Data on Al3InAs3N (Cm): biaxial strain in the (001) plane and the resulting minimum direct gap

Runs with HSE06@PBE in GPAW are used to find the biaxial strain in the (001) plane at which Al3InAs3N (Cm) has a minimum direct gap of 1.02 eV, to within 0.01 eV. All crystal structures were relaxed beforehand with PBEsol. Calculations are available only at the following settings: 0, +1, +2 and +3 %.

Starting at 0 %, the result is 1.16 eV.

With the first value too high at an end of the available range, all remaining settings lie on one side of it. Next comes +2 %, at which the result is 1.07 eV.

Drawing a straight line through the last two results gives about +3.1 % for the target. The run is made at +3 %, the nearest available setting, and yields 1.02 eV.

As this falls within the tolerance, the search is complete.